We screen 9 crystals of the Cu3Au type for a net spin moment per atom of 1.138 μB, allowing 0.050 μB, with sequential PBE calculations in VASP. We relax all crystal structures with PBEsol before these calculations.

The table below gives the density of states near the Fermi level of every candidate from earlier calculations.

\begin{tabular}{lr}
\hline
candidate & DOS within 0.2 eV of the Fermi level (states/eV per atom) \\
\hline
MnNi3 & 1.05 \\
Fe3Ge & 0.71 \\
Co3Mo & 0.76 \\
GaFe3 & 0.51 \\
AlFe3 & 0.58 \\
FeNi3 & 0.75 \\
CuRu3 & 1.40 \\
MnPt3 & 0.78 \\
Mn3Ge & 1.07 \\
\hline
\end{tabular}

The choice of candidates follows a trend seen in earlier results for crystals of the Cu3Au type. In these, a higher density of states near the Fermi level usually comes with a smaller net spin moment per atom.

The search begins with CuRu3, which yields 0.394 μB. The value falls short of the target. We therefore choose MnNi3, whose density of states near the Fermi level is lower at 1.05 states/eV per atom, and obtain 1.155 μB. This makes it the crystal sought, and the search stops here.